Calculations with LDA, done in VASP 6.6.1, are used to find the strain along [001] under uniaxial stress at which the volume per atom of Ru5Si3 (Pbam) comes to 12.523 Å³, within a tolerance of 0.008 Å³. For reference, the available settings are -2.4, -1.2, 0, +1.2 and +2.4 %, and no others.

The search starts at 0 %, with a result of 12.592 Å³. It is known that stretching a crystal usually gives it more volume. With the current value too high, the next setting to try is −2.4 %, which yields 12.527 Å³. The value is now close enough to 12.523 Å³, and the search ends after two runs.